Calculations with PBE in SIESTA determine at which pressure the maximum zone-centre phonon frequency without LO shift of CdPbAs2 (P-4m2) comes to 215.39 cm⁻¹ within 2.00 cm⁻¹. The available settings are limited to 0, 2, 4 and 8 GPa.

The first run, at 0 GPa, gives 193.16 cm⁻¹. Since the first run starts from the edge of the range and gives too low a value, the search can only move one way. The run with 4 GPa follows and gives 220.55 cm⁻¹. Between 0 GPa and 4 GPa, where the target lies, we try 2 GPa and obtain 209.86 cm⁻¹. None of the available settings gives a result within the tolerance. The results for the neighbours 2 GPa and 4 GPa enclose the target of 215.39 cm⁻¹, and 4 GPa lies nearest with 220.55 cm⁻¹. Interpolating linearly between them gives roughly 3.0 GPa for the target.